**Search for a Young's modulus target among crystals of space group C2**

The task is to find, among 12 crystals of space group C2, one with a Young's modulus within 10.00 GPa of 108.34 GPa. Each candidate requires a separate SevenNet-l3i5 calculation in SevenNet.

Earlier calculations give the following values of volume per atom for the candidates.

| candidate | volume per atom (Å³) |
|---|---|
| AlInN2O8 | 12.107 |
| TiC2O6 | 10.212 |
| TiGe2O6 | 16.348 |
| V2MnNiO7 | 12.753 |
| YSc4InN6 | 12.383 |
| YSc4GaN6 | 11.898 |
| Ga3In2Sb5 | 32.300 |
| Al4Ga8C3 | 19.424 |
| YTiTa2O8 | 11.919 |
| Li4ZrTiO6 | 9.685 |
| YScTi2O7 | 14.229 |
| YSc4AlN6 | 11.693 |

Rule from earlier results, limited to crystals of space group C2: a larger volume per atom mostly goes with a lower Young's modulus. This rule guides the choice.

The first candidate is Al4Ga8C3, with a Young's modulus of 40.67 GPa. The result falls short of the target. The next candidate has a smaller volume per atom: YScTi2O7 (14.229 Å³), giving 109.69 GPa. This crystal is the one sought, and the search ends after two runs.